Finding the shear strain between [1-100] and [11-20] that gives TiCuSn (P6_3mc) a wanted mean nearest-neighbour distance

The task: find the shear strain between [1-100] and [11-20] at which TiCuSn (P6_3mc) has a mean nearest-neighbour distance of 2.6172 Å, to within 0.0020 Å. Each run is a PBEsol calculation in VASP 6.6.1. Only the settings 0, +1.5, +3 and +4.5 % are available for runs.

A first run at 0 % gives 2.6277 Å. The first result, taken at an end of the range, was too high. That leaves settings on one side only, so we go on with +3 %, which yields 2.6042 Å.

A linear estimate from the last two runs points to about +1.3 %, so we run at +1.5 %, the closest setting, and get 2.6159 Å. This meets the target within the tolerance, and the search ends.